The target is a band gap of 2.2 eV, within 0.1 eV, and the candidates are 9 crystals that contain gallium. Calculations with PBE+D3(BJ) in GPAW 26.7.0 are run for one of them at a time. For each candidate the mean nearest-neighbour distance is known from earlier calculations, and the values are as follows.

| candidate | structure | mean nearest-neighbour distance (Å) |
|---|---|---|
| Ga2BiAs | P-4m2 | 2.5698 |
| Ga3AlN4 | P3m1 | 1.9450 |
| Ga2Au2TeSe3 | P3m1 | 2.5226 |
| Ga3Te2S | C2/m | 2.4886 |
| KGaSeS | P3m1 | 2.7203 |
| GaAlP2 | P3m1 | 2.3662 |
| Ga7InSe7S | P3m1 | 2.4765 |
| GaInS2 | R3m | 2.4452 |
| AlGaInAs3 | P3m1 | 2.4882 |

Earlier results for crystals that contain gallium show that those with a larger mean nearest-neighbour distance mostly have a smaller band gap, and this guides the choice.

Our first choice is GaAlP2. The result is 1.5 eV. That is too low, so we turn to a crystal with a smaller mean nearest-neighbour distance: Ga3AlN4, whose mean nearest-neighbour distance is 1.9450 Å. It gives 2.2 eV. So this is the crystal in question, and no further candidates need to be checked.